Target: an electronic permittivity of 2.86 within 0.06, among 13 crystals that contain fluorine. Each candidate was calculated individually with r2SCAN using the unnamed code.

For each candidate, the band gap is available from earlier calculations and is given in the following table.

| candidate | band gap (eV) |
|---|---|
| Cs3RbF4 (Pm-3m) | 6.000 |
| LaH2F (P6/mmm) | 2.800 |
| Mg4ClF7 (Pm) | 5.136 |
| PbClF (P4/nmm) | 3.902 |
| ZrIn2F6 (C2/m) | 2.941 |
| RbCdF3 (cubic perovskite) | 3.956 |
| ScInF6 (R-3) | 6.910 |
| Cs2LiGaF6 (P-3m1) | 7.473 |
| Li2ClF (P4/mmm) | 7.312 |
| ThCs2F6 (P-62m) | 7.020 |
| BaCa3Cl4F4 (I4mm) | 6.126 |
| Cs2PtClF5 (I4mm) | 2.873 |
| Cs2BrF (R-3m) | 4.974 |

For crystals that contain fluorine, earlier results indicate that the electronic permittivity tends to be lower when the band gap is larger. This was used to select the next candidate.

Starting with ThCs2F6, the electronic permittivity comes out as 2.41. Since the value falls short of the target, BaCa3Cl4F4 was taken next because of its smaller band gap of 6.126 eV. The result is 2.87. The result matches the target of 2.86 within the tolerance, so this is the crystal sought.